Target for this series: a volume per atom of 16.09 Å³ for HfGeSn2N4 (Cm), within 0.01 Å³, by adjusting the strain along [100] under uniaxial stress. Calculations are done with PBE in CP2K. It should be recorded that runs were possible at 0, +0.75, +1.5 and +2.25 % and at no other settings.

Starting at 0 %, the calculation yielded 16.07 Å³. Since the value so far is too low and stretching a crystal usually gives it more volume, the search continued with +1.5 %. This run gave 16.20 Å³. With the target between the values at 0 % and +1.5 %, the intermediate setting +0.75 % was tried. It gave 16.13 Å³. The target of 16.09 Å³ is bracketed by the results for 0 % and +0.75 %, which are neighbours among the available settings. Both miss the tolerance, so no setting is accepted. The result for 0 % is the closest, at 16.07 Å³. By linear interpolation the target would be reached at about +0.25 %.